Zr4Al3C6 (P6_3/mmc), lattice parameter c. Want 32.504 Å, within 0.030 Å. Will scan pressure. r2SCAN calculations in VASP. We can compute at 0, 2.5, 5 and 10 GPa and at no other settings.

Initial setting 0 GPa. Got 33.040 Å. The result is too high. From physics, pressure usually shortens the lattice parameters. So the search goes to 2.5 GPa. It gives 32.896 Å. From a straight line through the last two results: about 9.3 GPa. Nearest setting, 10 GPa, gives 32.502 Å. This is within the tolerance of the target. The search ends.